Here's the question. At what strain along [110] under uniaxial stress does the volume per atom of La2AsN (P4/mmm) reach 23.910 Å³, within 0.040 Å³? We answer it with PBEsol calculations in Quantum ESPRESSO. Runs are possible at -1.2, 0, +1.2 and +2.4 %. That's the full list.

We start at 0 %. That gives 23.839 Å³.
Right now we are too low. Here is the physics: stretching a crystal usually gives it more volume. That points to +1.2 %. The result is 24.030 Å³.
We cannot meet the target of 23.910 Å³ with any setting. The two neighbours 0 % and +1.2 % bracket it. Each one misses. The closer one is 0 %, at 23.839 Å³. Straight-line interpolation gives about +0.4 %.